Setting the density of NbW (Amm2) through the choice of share of Nb replaced by Ta

Calculations with PBE in Quantum ESPRESSO 7.5 determine at which share of Nb replaced by Ta the density of NbW (Amm2) reaches 16.951 g/cm³ within 0.200 g/cm³. Runs exist for 0, 16.7, 66.7, 83.3 and 100 % and for no other setting.

At 16.7 %, the first run yields 14.258 g/cm³.

The result is below the target. To find the direction, a second run is made at 0 %, which gives 13.553 g/cm³.

A straight line through the last two runs reaches the target at about 80 %. The nearest available setting, 83.3 %, gives 17.085 g/cm³.

This lies within tolerance, so the search stops after three runs.